Task: among 9 crystals that contain yttrium, locate one whose bulk modulus lies within 4 GPa of 78 GPa. Each candidate gets its own r2SCAN calculation in the unnamed plane-wave code.

Below, the table gives each candidate with its formation energy from earlier calculations.

```
candidate           formation energy (eV/atom)
Y2Sc5InN8 (P4/mmm)                      -1.781
Y2ScInN4 (I-4m2)                        -1.461
Y2ScInN4 (R-3m)                         -1.487
Gd3YSc4O12 (Pm)                         -3.822
Y3CuN (Pm-3m)                           -0.742
Y3GaN4 (P-43m)                          -1.278
Y2Sc5GaN8 (P4/mmm)                      -1.791
YScAlN3 (C2/c)                          -1.640
YZn2 (cubic Laves)                      -0.389
```

Within crystals that contain yttrium, earlier results show that a higher formation energy mostly means a lower bulk modulus. The search relies on this rule for these crystals only. We start with Y2ScInN4 (R-3m) and get 181 GPa. We need a lower value and turn to YZn2, with a higher formation energy of -0.389 eV/atom. It returns 76 GPa. That matches 78 GPa, and the search ends with this crystal after two runs.